At which share of Be replaced by Zn does the lattice parameter c of BeF2 (P6_222) come to 5.7661 Å, within 0.0600 Å? This is answered with SevenNet-l3i5+D3(BJ) in SevenNet 0.13.0. Values can be obtained at 0, 33.3, 66.7 and 100 %, but not in between.

The first run, at 66.7 %, gives 6.2425 Å.

This lies above the target. To find the direction, a second run is made at 0 %. The result is 5.3586 Å.

By a linear estimate from the last two runs, the target lies at about 31 %. The next run is at 33.3 %, the closest setting. It gives 5.7491 Å.

The result is close enough to the target. The search took three runs.